### Search for a target formation energy among crystals of space group P4_2/mnm

This section identifies which of 10 crystals of space group P4_2/mnm has a formation energy of -0.64 eV/atom, within 0.10 eV/atom. The formation energy is calculated for one candidate at a time with PBE in VASP 6.6.1. Earlier calculations give the volume per atom of each candidate, as listed in the following table.

```
candidate	volume per atom (Å³)
HfO2	12.7
Y2CrB2	17.0
CoSn3	22.8
PrFe4Sb2	18.2
HfNi4Ge2	13.3
CoGe3	17.4
ScNi4As2	13.5
ErNi4As2	14.0
ZrO2	13.1
TiO2	10.7
```

Earlier calculations on crystals of space group P4_2/mnm indicate that volume per atom and formation energy mostly rise together: a larger volume per atom usually accompanies a higher formation energy. The candidates are chosen accordingly. The initial calculation, for ZrO2, yields -3.42 eV/atom. This is too low, so a crystal with a larger volume per atom is taken next: PrFe4Sb2, whose volume per atom is 18.2 Å³. It gives -0.16 eV/atom. A straight line through the last two results places the target at a volume per atom of about 17.4 Å³. Of the remaining candidates, CoGe3 comes closest (17.4 Å³) and gives 0.10 eV/atom. For CoGe3, the value departs from the target rather than approaching it. The volume per atom thus accounts for only part of the variation, and further candidates are needed. Since the result is too high, Y2CrB2 is chosen next for its smaller volume per atom (17.0 Å³). Its calculation yields -0.04 eV/atom. A result above the target calls for a crystal with a smaller volume per atom. The next candidate, ErNi4As2 (14.0 Å³), gives -0.62 eV/atom. With its result inside the tolerance, this crystal is the one sought, and no further candidates are examined.